Identification of a crystal of prescribed density among crystals with the fluorite structure

The question is which of 14 crystals with the fluorite structure has a density of 7.651 g/cm³, within 0.200 g/cm³. Candidates were calculated one after another with r2SCAN using VASP.

Each candidate's mean atomic mass, known beforehand, is shown below.

```
candidate  mean atomic mass (u)
ZnBr2                     75.06
MoTe2                    117.05
PbO2                      79.73
PbS2                      90.44
BaF2                      58.44
ZrSb2                    111.58
PtS2                      86.40
PbTe2                    154.13
PbSe2                    121.71
TiHg2                    149.68
SrCl2                     52.84
PtSb2                    146.20
AlAs2                     58.94
CoSi2                     38.37
```

For crystals with the fluorite structure, earlier results indicate that the density is mostly higher where the mean atomic mass is higher. This was taken into account when the candidates were chosen.

First, MoTe2 was calculated, yielding a density of 8.005 g/cm³. The target having been exceeded, PbS2 was chosen for its lower mean atomic mass of 90.44 u. Its calculation gave 5.911 g/cm³. The two most recent results, joined by a straight line, point to a mean atomic mass of roughly 112.55 u. ZrSb2, with 111.58 u, is the nearest remaining candidate, and its calculation gave 6.458 g/cm³. A mean atomic mass between 111.58 u and 117.05 u was indicated for the wanted crystal by the results obtained so far and by the rule that guided the search. No remaining candidate has a mean atomic mass within that range, and the search was concluded with no crystal found after three runs. The closest value among the crystals examined was 8.005 g/cm³, for MoTe2.